### Which of the crystals that contain lead has the wanted minimum direct gap

Target: a minimum direct gap of 2.8 eV, within 0.1 eV. Candidates: 15 crystals that contain lead. Each is calculated in turn with rSCAN in VASP. Structures had been relaxed with PBEsol before these calculations.

Known mean atomic mass of the candidates:

| candidate | structure | mean atomic mass (u) |
|---|---|---|
| ZrHfSnPb3O9 | Pm | 77 |
| SrPbSb4O12 | P-31m | 54 |
| HfTiPb2O6 | Amm2 | 74 |
| SnPb6S7 | R-3 | 113 |
| ZrTiPb2S6 | Amm2 | 75 |
| TiSnPb2O6 | P4/mmm | 68 |
| CdPbO2 | P2_1/m | 88 |
| Pb2SeS | Pmn2_1 | 131 |
| MgPbSb4O12 | P-31m | 51 |
| ZrTiPb2O6 | R3m | 65 |
| CaPbSb4O12 | P-31m | 51 |
| Cs2Pb2Br3Cl3 | Pmm2 | 103 |
| CdPbSb4O12 | P-31m | 55 |
| ZrHfPb2O6 | P4/mmm | 78 |
| SnPbTeSe | Cm | 133 |

In earlier results for crystals that contain lead, mean atomic mass and minimum direct gap mostly move in opposite directions. A candidate with a higher mean atomic mass is therefore expected to have a smaller minimum direct gap.

For ZrHfSnPb3O9, the first candidate, the minimum direct gap comes out as 3.4 eV. Above the target. CdPbO2 has a higher mean atomic mass, 88 u, and gives 1.3 eV. A straight line through the last two results puts the target at a mean atomic mass of about 80 u. ZrHfPb2O6 comes nearest among those left, at 78 u, and gives 2.9 eV. That matches 2.8 eV within the tolerance. The search stops after three runs.